Finding a crystal with a given minimum direct gap among crystals of space group P3m1

The task is to find, among 8 crystals of space group P3m1, a crystal whose minimum direct gap is 1.578 eV within 0.040 eV. We use SCAN in GPAW 26.7.0 and calculate one candidate after the other. The structures used here come from an earlier relaxation with PBEsol. Before starting, here is the mean atomic mass of every candidate:

```
candidate  mean atomic mass (u)
Ga3InB2N6                  35.8
HfSiC2                     57.6
SrGaSnH                    69.3
SrGaSiH                    46.6
Zn8Se3S5                   57.5
SrGaGeH                    57.7
GaIn2N3                    56.9
Al2BP3                     26.3
```

We pick candidates with one trend in mind. In earlier results for crystals of space group P3m1, a higher mean atomic mass mostly came with a smaller minimum direct gap.

Starting with SrGaGeH, we get a minimum direct gap of 0.706 eV. The value is too low, so we choose SrGaSiH, which has a lower mean atomic mass of 46.6 u. The calculation gives 1.432 eV. The result is below the target. We therefore pick a crystal with a lower mean atomic mass, Ga3InB2N6 (35.8 u), and get 1.248 eV. Unexpectedly, Ga3InB2N6 lands further from the target than before. The mean atomic mass alone does not decide the result. We keep searching. We need a higher result, which points to a lower mean atomic mass. Al2BP3, with 26.3 u, gives 1.593 eV. That is close enough to the target of 1.578 eV, so the search ends with this crystal after four runs.